### Determining the biaxial strain in the (11-20) plane needed for a given maximum zone-centre phonon frequency without LO shift of ZnS (P6_3mc)

The task is to find the biaxial strain in the (11-20) plane at which ZnS (P6_3mc) has a maximum zone-centre phonon frequency without LO shift of 337.49 cm⁻¹, allowing a deviation of 0.60 cm⁻¹. To do so, we perform calculations with r2SCAN in the unnamed code. It should be kept in mind that runs are possible at -0.8, 0, +0.8 and +1.6 % and at no other settings.

Our starting point is 0 %, which gives 341.92 cm⁻¹. Because the value is too high and one run gives no sense of direction, we make a second run, at -0.8 %. This gives 346.00 cm⁻¹. A linear estimate from the last two runs places the target near +0.87 %. The closest setting we can use is +0.8 %, and there the result is 337.67 cm⁻¹. With this result the target is met within the tolerance. In total the search required three runs.